# Finding the biaxial strain in the (0001) plane at which SiC (R3m) has a desired density

Using the unnamed code with PBEsol, we searched for the biaxial strain in the (0001) plane that brought the density of SiC (R3m) to 3.24 g/cm³, within a tolerance of 0.01 g/cm³. Only the settings -2, -1, 0, +1 and +2 % were available for the calculations.

The starting point was -1 %, with a result of 3.28 g/cm³.

It is known that stretching a crystal usually lowers its density. As the current value was too high, +1 % was tried next and yielded 3.16 g/cm³.

A straight line through the last two runs reached the target at about -0.3 %. The nearest available setting, 0 %, gave 3.22 g/cm³.

Between -1 % and 0 %, two adjacent settings, the result crossed the target of 3.24 g/cm³ without either value falling within the tolerance. The nearest result, 3.22 g/cm³, was obtained with 0 %. By linear interpolation, the target corresponded to about -0.3 %.